### Looking for the right minimum direct gap among crystals of three elements

There are 9 crystals of three elements to choose from, and the target is a minimum direct gap of 2.93 eV, within 0.09 eV. Each candidate gets its own PBEsol calculation in FLEUR MaX-R8.1. The table below lists the mean atomic mass of each candidate, known beforehand.

```
candidate	structure	mean atomic mass (u)
CuRhO2	R-3m	50
ZnCdSe2	R3m	84
MgAl2C2	P-3m1	20
CaZrO3	cubic perovskite	36
NaInS2	R-3m	50
RbAgI2	P-3m1	112
Zn2CdSe3	P3m1	80
Zn2BeS3	Imm2	39
BaCu2O2	I4_1/amd	59
```

Guided by earlier results for crystals of three elements, the search relies on the finding that those with a higher mean atomic mass mostly show a smaller minimum direct gap.

First up is CaZrO3, with a result of 3.57 eV. Above the target, then. Next in line is CuRhO2, chosen for its higher mean atomic mass of 50 u, and it gives 0.99 eV. By a linear estimate from the last two results, the target lies near a mean atomic mass of 39 u. The closest remaining candidate is Zn2BeS3, at 39 u, which yields 2.88 eV. That matches the target of 2.93 eV, so this crystal is the one sought.